## Which biaxial strain in the (0001) plane gives FeCoNi (P3m1) the wanted Fermi velocity

PBE calculations in FLEUR MaX-R8.1 are used to find at which biaxial strain in the (0001) plane the Fermi velocity of FeCoNi (P3m1) equals 2.36 ×10⁵ m/s, within 0.01 ×10⁵ m/s. The accessible settings are limited to 0, +0.5, +1 and +1.5 %, and no intermediate values can be run.

The first run, at 0 %, gives 2.46 ×10⁵ m/s. With the first run at the end of the available range and its result too high, all remaining candidates lie on one side. +0.5 % is tried next and gives 2.42 ×10⁵ m/s. A run further on, at +1 %, follows because the last step went the right way but stopped short. It gives 2.39 ×10⁵ m/s. Next, a linear estimate through the last two runs gives about +1.50 %, so the run is made at +1.5 %, the nearest available. It gives 2.36 ×10⁵ m/s. That result lies within the tolerance, so the search stops here after four runs.